## The Debye temperature of crystals of three elements and the selection of a candidate

The search covered 8 crystals of three elements, and the aim was a Debye temperature of 330.8 K, within 10.0 K. The Debye temperature was obtained for each candidate in turn with SevenNet-0 in SevenNet. For each candidate, the volume per atom was available from previous calculations, as the table shows.

```
candidate,volume per atom (Å³)
GaInP2 (P-4m2),23.49
Al4As3P (P3m1),22.85
Zn4Te3Se (Pm-3m),22.80
Pb2TeSe (P4/mmm),32.92
SiSn3O8 (R-3),10.48
Si3PbC4 (R3m),12.24
Co2NiPt (I4/mmm),12.19
Al2RhIr (P4/mmm),13.66
```

The selection was guided by earlier results for crystals of three elements, in which the Debye temperature was mostly lower where the volume per atom was larger.

1. Starting with Zn4Te3Se, the calculation gave 207.9 K.
2. This was too low, so a crystal with a smaller volume per atom was taken next: Al2RhIr, whose volume per atom was 13.66 Å³. It gave 276.6 K.
3. Since the result was too low, the search moved to Co2NiPt, a crystal with a smaller volume per atom of 12.19 Å³. Its value was 299.1 K.
4. As the value was below the target, SiSn3O8 was calculated next, having a smaller volume per atom, 10.48 Å³. It gave 598.7 K.

The search ended without a match. Taken together with the rule that had guided it, the results indicated that the desired crystal would have its volume per atom between 10.48 Å³ and 12.19 Å³, yet none of the candidates still untried fell within that range. The nearest value obtained was that of Co2NiPt, at 299.1 K.